At what pressure does the minimum direct gap of LuAl2BiO6 (P4/mmm) reach 3.161 eV, to within 0.010 eV? Calculations with PBE in VASP 6.6.1 answer the question. Only certain settings are open to the calculations here, namely 0, 2.5, 5, 7.5 and 10 GPa.

A first calculation at 5 GPa comes out at 3.108 eV. This is below the target, but one run alone cannot say in which direction to move. A second run at 7.5 GPa gives 3.162 eV. The result is within the tolerance, so the search finishes after two runs.